## Finding the strain along [001] under uniaxial stress that gives Ba4CaZr5O15 (Cmmm) the uniaxial stress I want

The aim is to locate the strain along [001] under uniaxial stress for which the uniaxial stress of Ba4CaZr5O15 (Cmmm) comes to 5.9 GPa within 0.7 GPa, using rigid-ion Morse in LAMMPS. Keep in mind that the available settings are limited to -2, -1, +1 and +2 %.

At +1 %, the first result is 3.4 GPa.

The value so far is too low, and since more stretching needs more tensile stress, the next setting to try is +2 %, which gives 6.3 GPa.

That meets the target within the tolerance, so we can stop here.

Between the runs, an interpolation puts the exact value of 5.9 GPa at roughly +1.86 %.